# Which biaxial strain in the (001) plane gives BaZr2PbO6 (Pmm2) the wanted strain normal to the plane

The question is at which biaxial strain in the (001) plane the strain normal to the plane of BaZr2PbO6 (Pmm2) reaches -1.7 %, within 0.3 %. I answered it with LDA calculations in Quantum ESPRESSO. Settings other than -3, -1.5, +1.5 and +3 % cannot be run.

Run one, at +1.5 %: -1.0 %. The value so far is too high. Since a crystal that is stretched in a plane usually gets thinner across it, the next run was +3 %, which gave -1.8 %. This lies within the tolerance of the target, which ends the search. Interpolated between the runs, the value -1.7 % falls at about +2.81 %.